Task: pick out, from 10 silicon-doped crystals, one with a maximum gap near the Fermi level of 1.570 eV (within 0.050 eV). The maximum gap near the Fermi level comes from PBE runs in GPAW, one crystal per run.

Earlier calculations give the distance to the site's neighbours of each candidate. They are listed below.

| candidate | crystal structure | defect | mean distance to neighbours (Å) |
|---|---|---|---|
| KAs4ClO6 | P6/mmm | Si-doped, cell of 36 atoms | 1.67 |
| InP | I-4m2 | Si-doped, −1.5% biaxial strain in the (001) plane, cell of 32 atoms | 2.56 |
| GaSe | – | Si-doped, sheet, cell of 36 atoms | 2.40 |
| Ga2CdS4 | I-4 | Si-doped, cell of 35 atoms | 2.18 |
| AlGa5As6 | R3 | Si-doped, cell of 24 atoms | 2.44 |
| Li2Zn2AsP | R3m | Si-doped, +1.2% biaxial strain in the (0001) plane, cell of 24 atoms | 2.53 |
| Al3GaSb2As2 | Fmm2 | Si-doped, cell of 32 atoms | 2.55 |
| Al3Ga2InAs6 | Cm | Si-doped, cell of 24 atoms | 2.48 |
| AlInAsP | P3m1 | Si-doped, cell of 36 atoms | 2.51 |
| GaAlAs2 | R3m | Si-doped, cell of 28 atoms | 2.44 |

For silicon-doped crystals, earlier results link distance to the site's neighbours and maximum gap near the Fermi level. Where the distance to the site's neighbours is larger, the maximum gap near the Fermi level is mostly smaller. That steers the search. Si-doped Ga2CdS4 comes first. Its maximum gap near the Fermi level is 2.005 eV. Too high. The next candidate should have a larger distance to the site's neighbours. We take Si-doped GaSe (2.40 Å), which gives 1.572 eV. This crystal meets the target of 1.570 eV. The search is complete.